## Candidates from crystals that contain sodium with a required minimum direct gap

Among 16 crystals that contain sodium, one with a minimum direct gap of 10.401 eV (tolerance 0.200 eV) is sought. Candidates are calculated one after the other with HSE06@PBE in GPAW. Structural relaxation had been done separately, with PBE, prior to the calculations reported here. Each candidate's mean atomic mass, which is known beforehand, is given below.

| candidate | mean atomic mass (u) |
|---|---|
| NaNO3 (R-3c) | 17 |
| CsNaCl2 (Cmcm) | 57 |
| NaBF4 (Cmcm) | 18 |
| Na2CO3 (P6_3/mmc) | 18 |
| CsNaICl (R3m) | 80 |
| Na3SI (Pm-3m) | 46 |
| KNaHI (P4mm) | 47 |
| K4NaCl5 (C2/m) | 36 |
| K2Na3Ag3Se4 (Cm) | 66 |
| NaBiO2 (P4mm) | 66 |
| Na2Bi2SeS3 (Imm2) | 80 |
| NaLaHf2O6 (Amm2) | 61 |
| NaNbO3 (R3m) | 33 |
| Na2Ca2SbAs (P4mm) | 54 |
| Na2BrF (P4/mmm) | 36 |
| Na2TaNbO6 (C2/c) | 42 |

In earlier results for crystals that contain sodium, crystals with a higher mean atomic mass were mostly found to have a smaller minimum direct gap. This is taken into account when selecting the next candidate.

1. The first candidate is NaLaHf2O6, and its minimum direct gap comes out as 5.940 eV.
2. The result lies below the target. We therefore move to a lower mean atomic mass and calculate NaBF4 (18 u), which yields 10.318 eV.

The search is complete after two runs, with this crystal as the result.